# Matching a desired maximum atomic spin moment within a set of crystals of two elements

This section shows how to search a set of 12 crystals of two elements for a maximum atomic spin moment of 1.644 μB, within 0.070 μB. The maximum atomic spin moment of each candidate is calculated in turn with PBE in Quantum ESPRESSO. All structures had been relaxed beforehand, using PBEsol.

We start from earlier calculations, which provide the density of states near the Fermi level of each candidate. The following table summarizes them.

```
candidate   structure  DOS within 0.2 eV of the Fermi level (states/eV per atom)
MnAs        NiAs type                                                      0.678
FeRh        CsCl type                                                      0.947
Fe3Co          P4/mmm                                                      0.563
FeSi         P6_3/mmc                                                      0.986
CoCu3            Cmme                                                      0.574
FeSn           P6/mmm                                                      0.788
CoCu          WC type                                                      0.998
Ni3Pd      Cu3Au type                                                      1.577
NiPt             Pmmn                                                      1.444
NiO         rock salt                                                      0.710
NiPt             R-3m                                                      1.433
CoPd             Cmmm                                                      0.963
```

To choose among the candidates, we can draw on earlier results for crystals of two elements. In these, crystals with a higher density of states near the Fermi level mostly have a smaller maximum atomic spin moment.

To begin with, we calculate FeSn and find a maximum atomic spin moment of 1.931 μB.

The result exceeds the target. Following the rule of thumb, we move to a higher density of states near the Fermi level and calculate CoPd, whose density of states near the Fermi level is 0.963 states/eV per atom. The result is 1.978 μB.

The result for CoPd has moved away from the target, contrary to the rule of thumb. This shows that the density of states near the Fermi level is not the only factor that matters. We are above the target, so we look for a higher density of states near the Fermi level. The choice falls on CoCu, with 0.998 states/eV per atom, which gives 1.630 μB.

This is the crystal we were looking for, and the search ends here after three runs.